# Selecting one of the crystals that contain boron by its effective hole mass

In this exercise, the effective hole mass of 8 crystals that contain boron is calculated candidate by candidate with r2SCAN+D3(BJ) in GPAW, until one is found at 0.263 mₑ within 0.010 mₑ. The table below lists the minimum direct gap of the candidates, as obtained in earlier calculations.

| candidate | minimum direct gap (eV) |
|---|---|
| AlB3As4 (Imm2) | 1.02 |
| BN (zinc blende) | 9.61 |
| BP (zinc blende) | 3.61 |
| GaBP2 (P-4m2) | 0.96 |
| AlB5N6 (P-62m) | 4.44 |
| AlB3P4 (Cm) | 1.02 |
| AlBSbAs (R3m) | 1.51 |
| AlB3PN3 (P3m1) | 0.96 |

Among crystals that contain boron, a larger minimum direct gap has mostly gone together with a larger effective hole mass in earlier results. We use this tendency to choose among the candidates. For AlBSbAs, the first candidate, the effective hole mass is found to be 0.222 mₑ. Too low a value calls for a larger minimum direct gap. The next candidate is BP, at 3.61 eV, and it yields 0.262 mₑ. This meets the requirement, and the search is complete after two runs.